Among 10 crystals that contain yttrium, we look for one with a formation energy of -2.723 eV/atom, within 0.050 eV/atom, calculating the formation energy with SCAN+rVV10 in VASP 6.6.1 for one candidate at a time.

Below, the candidates are listed together with their known mean atomic mass.

| candidate | structure | mean atomic mass (u) |
|---|---|---|
| Ba2YSbO6 | Fm-3m | 58.1 |
| YN | P6_3/mmc | 51.5 |
| NaYO2 | R-3m | 36.0 |
| YVO4 | I4_1/amd | 34.0 |
| YAuO2 | R-3m | 79.5 |
| YGaO3 | R-3c | 41.3 |
| YAgO2 | R-3m | 57.2 |
| YCuO2 | R-3m | 46.1 |
| YInSeS | R3m | 78.7 |
| LaYGa2O6 | R32 | 46.3 |

For crystals that contain yttrium, earlier results indicate that the formation energy is mostly higher where the mean atomic mass is higher. We rely on this when choosing candidates.

For YVO4, the first candidate, we obtain -3.403 eV/atom. The result falls short of the target, which points to a higher mean atomic mass. We therefore take YN (51.5 u) and obtain -1.968 eV/atom. A straight line through the last two results puts the target at a mean atomic mass of about 42.3 u. Of the candidates left, YGaO3 comes nearest, with 41.3 u, and it gives -3.052 eV/atom. From a linear estimate based on the last two results, the target corresponds to a mean atomic mass near 44.4 u. The closest remaining candidate is YCuO2 (46.1 u), which yields -2.690 eV/atom. This is close enough to -2.723 eV/atom to satisfy the tolerance, and we take this crystal as the result.